## Finding a target minimum direct gap among crystals of space group R3m

Which of 11 crystals of space group R3m has a minimum direct gap of 0.60 eV, within 0.10 eV? To find out, the minimum direct gap is calculated for one candidate at a time with TASK in GPAW 26.7.0. Before these calculations, the crystal structures had been relaxed with a different method, namely PBEsol.

For each candidate, the mean atomic mass is known in advance, as shown in the following table.

```json
[
  {"candidate": "GaBAs2", "mean atomic mass (u)": 58},
  {"candidate": "GeSnSeS", "mean atomic mass (u)": 76},
  {"candidate": "MgZnSe2", "mean atomic mass (u)": 62},
  {"candidate": "Cd2AsCl", "mean atomic mass (u)": 84},
  {"candidate": "NaCNO", "mean atomic mass (u)": 16},
  {"candidate": "ZnPbSe2", "mean atomic mass (u)": 108},
  {"candidate": "MgZnTe2", "mean atomic mass (u)": 86},
  {"candidate": "ZnCdSe2", "mean atomic mass (u)": 84},
  {"candidate": "Y2CoAgBi2", "mean atomic mass (u)": 127},
  {"candidate": "GaAlP2", "mean atomic mass (u)": 40},
  {"candidate": "ZnBeSe2", "mean atomic mass (u)": 58}
]
```

Among crystals of space group R3m, a higher mean atomic mass has mostly gone together with a smaller minimum direct gap in earlier results, and the search uses this to decide which candidate to try.

We start with ZnPbSe2, for which the calculation gives 2.51 eV. Since the value lies above the target, we turn to a crystal with a higher mean atomic mass, namely Y2CoAgBi2 with 127 u, and obtain 0.54 eV. With that, the search is over, since this crystal matches the target within the tolerance after two runs.